**Finding among crystals of two elements a crystal with a given volume per atom**

This search looks among 15 crystals of two elements for one whose volume per atom equals 18.91 Å³, within 0.70 Å³. Candidates are calculated one after the other with r2SCAN+D4 in the unnamed code. The following table gives the mean atomic mass of every candidate, which is known in advance.

```
candidate	structure	mean atomic mass (u)
LiF	wurtzite	13.0
CdS	rock salt	72.2
PbS	WC type	119.6
NiGe	Pnma	65.7
ZnS	zinc blende	48.7
TiAl3	I4/mmm	32.2
CdS	zinc blende	72.2
KBr	rock salt	59.5
ZrGe	Pnma	81.9
PtSe2	CdI2 type	117.7
TiSi	Cmmm	38.0
CdTe	rock salt	120.0
TiN	rock salt	30.9
Ag2O	Pn-3m	77.2
TiC	rock salt	29.9
```

The choice of candidates is guided by earlier results for crystals of two elements: there, a higher mean atomic mass mostly comes with a larger volume per atom.

The search begins with TiAl3, which gives 15.51 Å³.

Since the value is too low, a candidate with a higher mean atomic mass is chosen next. This is ZnS, whose mean atomic mass is 48.7 u, and its result is 19.35 Å³.

That meets the target of 18.91 Å³ within the tolerance, and the search stops after two runs.